Here we search among 10 crystals of space group P3m1 for an elastic constant C12 of 121 GPa. A result within 4 GPa counts as a match. We calculate the candidates one after another with r2SCAN+D3(BJ) in the unnamed code. The table below lists the mean nearest-neighbour distance of each candidate, known from earlier calculations.

```
candidate   mean nearest-neighbour distance (Å)
Mo4TeS7                                  2.4305
AlInSbAs                                 2.5515
SnSeS                                    2.6273
In4TeSeS2                                2.6366
YScInN3                                  2.3105
ScGaN2                                   1.9795
In4Se3S                                  2.6130
Zn2Cd4TeS5                               2.4520
Al4Se3S                                  2.4092
PtSnS4                                   2.4743
```

Earlier calculations on crystals of space group P3m1 show a trend that guides our choice: crystals of this kind with a larger mean nearest-neighbour distance mostly have a lower elastic constant C12.

1. Our first choice is SnSeS, and the calculation gives 33 GPa.
2. Too low, so next comes YScInN3 with a smaller mean nearest-neighbour distance of 2.3105 Å, giving 114 GPa.
3. Since the value is too low, a crystal with a smaller mean nearest-neighbour distance is chosen next. This is ScGaN2, with 1.9795 Å, and it gives 124 GPa.

That is within the tolerance, which means we have found the crystal we wanted.